### BiSbTe2 (P3m1): reaching a target mean nearest-neighbour distance by varying the strain along [1-100] under uniaxial stress

This search concerns BiSbTe2 (P3m1). We want its mean nearest-neighbour distance to come to 3.041 Å, within 0.001 Å, by choosing the strain along [1-100] under uniaxial stress. Each setting is calculated with MACE-MPA-0+D3(BJ) in MACE. Only a fixed set of settings is available. These are -1.2, 0, +1.2 and +2.4 %.

We start at +1.2 %. The result is 3.048 Å.

The last result was too high. The next step follows from the fact that stretching a crystal usually moves its atoms apart. We therefore try 0 %. The run gives 3.047 Å.

The result moved toward the target and stopped short. The next setting is −1.2 %, further on. It yields 3.041 Å.

The result agrees with 3.041 Å within the tolerance. The search ends after three runs.

The table below lists all runs described above, in the order in which they were made.

| strain (%) | mean nearest-neighbour distance (Å) |
|---|---|
| 1.2 | 3.048 |
| 0 | 3.047 |
| −1.2 | 3.041 |